### Selecting one of the crystals of two elements by its effective electron mass

Among 8 crystals of two elements, one was sought whose effective electron mass came to 0.333 mₑ, to within 0.020 mₑ. The candidates were calculated one by one with PBEsol, using FLEUR MaX-R8.1. Before these calculations, the structures had been relaxed with a different method, HSE06. The band gap of each candidate was known from earlier calculations and is listed in the following table.

| candidate | band gap (eV) |
|---|---|
| HfO2 (P4_2/nmc) | 4.6 |
| ZnS (zinc blende) | 1.9 |
| ZnO (rock salt) | 0.9 |
| TiO2 (I4_1/amd) | 2.2 |
| CaO (rock salt) | 3.5 |
| BaO (NiAs type) | 2.4 |
| BeSe (zinc blende) | 2.5 |
| CdSe (zinc blende) | 0.4 |

For crystals of two elements, earlier work had found that the effective electron mass tended to be larger when the band gap was larger. This served as a guide in choosing candidates.

Starting with HfO2, the calculation gave 0.869 mₑ. Too high a value led to ZnS, whose band gap of 1.9 eV was smaller. The calculation gave 0.161 mₑ. A linear estimate from the last two results placed the target near a band gap of 2.6 eV. The closest remaining candidate was BeSe, with 2.5 eV, which gave 0.342 mₑ. With this, the crystal in question had been found, and the search concluded.